Among crystals of space group Fmm2: a crystal with a target density

Here, 12 crystals of space group Fmm2 are candidates. One of them should have a density of 2.1 g/cm³, within 0.4 g/cm³. The candidates are calculated one by one with MACE-MPA-0, using MACE 0.3.16. For each candidate, the mean atomic mass is known in advance. The values are as follows.

```
candidate,mean atomic mass (u)
Al3InCu2,54
Zr5HfAgAu2,126
Al3InAu2,98
Si3SnO8,28
Ta2W3Si8Ge2,86
Al3Cu2Pt,67
TiSi3O8,22
Nb2WMo2,112
Al3InAg2,69
Ti2AlNiCu12,59
Si3Sn,51
Nb2W2C3N,75
```

The choice is guided by earlier results for crystals of space group Fmm2. In these, a higher mean atomic mass mostly went with a higher density. For Al3Cu2Pt, taken first, a density of 7.8 g/cm³ is found. Too high a value is found. Next comes TiSi3O8, whose mean atomic mass is lower, at 22 u. The result is 1.8 g/cm³. With this crystal, the search is complete after two runs.